We sought to identify which of 11 crystals of space group Cmcm has a maximum zone-centre phonon frequency without LO shift of 465.4 cm⁻¹, to within 100.0 cm⁻¹, by calculating the maximum zone-centre phonon frequency without LO shift of one candidate at a time with PBE in VASP 6.6.1.

Prior calculations have established the volume per atom of all the candidates, and we summarise them as follows.

| candidate | volume per atom (Å³) |
|---|---|
| LiTaO3 | 14.42 |
| Na2PdAs2 | 23.37 |
| CoSO4 | 11.56 |
| Cs2PdAs2 | 35.59 |
| NaHO | 11.23 |
| RbHO | 18.47 |
| Na2AuP | 22.14 |
| Ge3Sn | 26.89 |
| SrSi | 27.77 |
| CsAuSe | 39.54 |
| CuBiSCl2 | 22.68 |

The selection relied on a trend seen in earlier results for crystals of space group Cmcm, in which a larger volume per atom usually accompanies a lower maximum zone-centre phonon frequency without LO shift.

Na2PdAs2 was calculated first, with a maximum zone-centre phonon frequency without LO shift of 274.3 cm⁻¹.

The result lies below the target. The next candidate, CuBiSCl2, has a smaller volume per atom (22.68 Å³) and gave 309.5 cm⁻¹.

Since the value was too low, Na2AuP was calculated next, its volume per atom of 22.14 Å³ being smaller. The result was 331.0 cm⁻¹.

To raise the value, a candidate with a smaller volume per atom was selected. RbHO, with 18.47 Å³, gave 3704.2 cm⁻¹.

On the basis of the results obtained so far and the rule that guided the search, the sought crystal should have a volume per atom between 18.47 Å³ and 22.14 Å³. None of the untried candidates falls within this range. The closest value found was that of Na2AuP, at 331.0 cm⁻¹.